# HC2 (P2_1/c): setting the lattice parameter b by pressure

Calculations with rVV10, run in the unnamed code, are used to find the pressure at which HC2 (P2_1/c) has a lattice parameter b of 4.50 Å to within 0.01 Å. Calculations are restricted to 0, 2, 4 and 6 GPa, with no values in between.

Starting at 0 GPa gives 4.64 Å. With the result too high and given that pressure usually shortens the lattice parameters, the search moves to 4 GPa: 4.45 Å. With the target bracketed by 0 GPa and 4 GPa, the next run is at 2 GPa, which gives 4.50 Å. That is close enough to 4.50 Å, and the search finishes here.